Here we have 12 germanium-doped crystals. We want one whose maximum gap near the Fermi level is 2.888 eV, give or take 0.090 eV. The runs use PBEsol in Quantum ESPRESSO, one candidate at a time. The table shows the distance to the site's neighbours for each candidate. These values come from earlier calculations.

```
candidate  crystal structure                                                                defect  mean distance to neighbours (Å)
BN                  wurtzite                                            Ge-doped, cell of 36 atoms                            1.814
Al4As3P                  R3m                                            Ge-doped, cell of 32 atoms                            2.453
CaSiSnO5                C2/c                                            Ge-doped, cell of 32 atoms                            1.762
AlB2N3                 I-4m2                                            Ge-doped, cell of 30 atoms                            1.849
LaAlO3                  Cmcm                                            Ge-doped, cell of 30 atoms                            1.888
Zn2SiO4                I-42d                                            Ge-doped, cell of 28 atoms                            1.765
GaAlN2                  P3m1  Ge-doped, +1.6% biaxial strain in the (0001) plane, cell of 32 atoms                            1.969
Al2GaP3                 C222                                            Ge-doped, cell of 24 atoms                            2.386
GaInO3                   R3c                                            Ge-doped, cell of 40 atoms                            1.950
ScAlO3                   R32                                            Ge-doped, cell of 40 atoms                            2.075
Al2BAsP2               I-4m2                                            Ge-doped, cell of 30 atoms                            2.491
LaB2ClO4                 P-1                                            Ge-doped, cell of 32 atoms                            1.815
```

Earlier results hold a useful hint for germanium-doped crystals. Those with a larger distance to the site's neighbours tend to have a smaller maximum gap near the Fermi level. So the distance to the site's neighbours guides the search.

1. The first candidate is Ge-doped CaSiSnO5. Its maximum gap near the Fermi level comes out as 3.212 eV.
2. This is too high. So we pick a crystal with a larger distance to the site's neighbours: Ge-doped AlB2N3, with 1.849 Å. It gives 2.916 eV.

This crystal meets the target of 2.888 eV. The search ends after two runs.